**Matching a wanted surface energy within films with (100) faces**

Among 11 films with (100) faces, we seek one whose surface energy equals 1.5 J/m² within 0.1 J/m², evaluating the candidates one after another with PET-OMAD-S in UPET. Values of the mean nearest-neighbour distance from earlier calculations are available for all candidates and appear in the table that follows.

| candidate | crystal structure | film | mean nearest-neighbour distance (Å) |
|---|---|---|---|
| PbTe(100) | NiAs type | 8.9 Å | 3.06 |
| TiAl2Cu(100) | Pmn2_1 | 6.2 Å | 2.56 |
| TiAg(100) | P4/nmm | 5.7 Å | 2.71 |
| TiAl3(100) | I4/mmm | 3.8 Å | 2.65 |
| ScTaB2(100) | Pmn2_1 | 7.8 Å | 2.06 |
| In5Sb2As3(100) | I-4m2 | 6.7 Å | 2.69 |
| WMoC2(100) | Imm2 | 7.3 Å | 2.10 |
| InBi(100) | P4/nmm | 7.3 Å | 3.22 |
| KAuS(100) | Cmcm | 15.7 Å | 2.59 |
| Ni3Sn(100) | Pmmn | 4.2 Å | 2.47 |
| Hg5Te4S(100) | Imm2 | 6.8 Å | 2.67 |

Earlier results for films with (100) faces show that those with a larger mean nearest-neighbour distance mostly have a lower surface energy, and this guided the choice of candidates.

We begin with ScTaB2(100), which gives 2.9 J/m².

To bring the result down, we choose a crystal with a larger mean nearest-neighbour distance, Ni3Sn(100) at 2.47 Å, which gives 1.5 J/m².

This is the crystal that was sought, and the search ends here.